For GaAl3N4 (Pm-3m), the biaxial strain in the (001) plane giving a minimum direct gap of 1.737 eV within 0.020 eV is located with LDA calculations in FLEUR MaX-R8.1. Prior to these calculations, the structures had been relaxed with PBEsol. Only 0, +0.75, +1.5 and +2.25 % are supported as settings for new runs.

The first run, at 0 %, gives 1.845 eV.

The opening run at the outermost setting gave too high a value. The search was accordingly continued on the only side left, with +1.5 %, for which 1.632 eV was obtained.

A linear estimate from the last two runs puts the target near +0.76 %. At +0.75 %, the closest setting available, 1.737 eV is obtained.

Since the target is reached within the tolerance, the search is complete.